# On the biaxial strain in its plane required for a given film height of PtSe2 (single layer)

For PtSe2 (single layer), the biaxial strain in its plane is sought at which the film height comes to 2.615 Å, within 0.009 Å. Each run is a calculation with GFN1-xTB in tblite 0.8.0. The set of settings at which calculations were possible is limited to -2, -1, 0, +1 and +2 %.

The starting point is 0 %, for which the calculation returns 2.712 Å. The value lies above the target. To establish the direction in which to proceed, a second run is made at -1 %, with the result 2.759 Å.

The last two results, joined by a straight line, indicate a setting of about +2.1 %. The next run uses the closest available value, +2 %, and gives 2.621 Å. This value meets the target of 2.615 Å within the tolerance, so no further runs are required.